The question was which of 15 crystals of space group I-4m2 had an elastic constant C12 of 61.11 GPa, within 1.00 GPa. We calculated the elastic constant C12 one candidate at a time, with r2SCAN in VASP.

The table shows the formation energy of the candidates, as found in earlier calculations.

```
candidate   formation energy (eV/atom)
Ga3As2N                         -0.255
AlIn4As5                        -0.429
In3AsP2                         -0.372
Al3As2N                         -0.650
Ga3As2P                         -0.470
In2CuBiSe2                      -0.325
Mg3Hg2S5                        -1.064
GaB2PN2                         -0.399
LaNbSiGeO8                      -2.754
Al3SbAs2                        -0.473
Hf2SiGeO8                       -3.198
Al4GaAs3P2                      -0.624
GaIn2Bi2P                       -0.101
Ga2BAsP2                        -0.244
Ga2InAs3                        -0.415
```

For crystals of space group I-4m2, earlier data linked formation energy and elastic constant C12. A higher formation energy mostly came with a lower elastic constant C12. That guided which candidate we tried.

We started with AlIn4As5. It gave 26.15 GPa. Below the target. A crystal with a lower formation energy was needed. We took LaNbSiGeO8 (-2.754 eV/atom), which gave 56.69 GPa. From the last two results, a straight line pointed to a formation energy near -3.090 eV/atom. We took Hf2SiGeO8, whose formation energy was -3.198 eV/atom. It gave 84.08 GPa. The target window for formation energy was set at -3.198 eV/atom to -2.754 eV/atom. It followed from the earlier results and the rule that guided the search. No candidate left untried had a formation energy inside it. The nearest value was LaNbSiGeO8's, 56.69 GPa. The search ended there.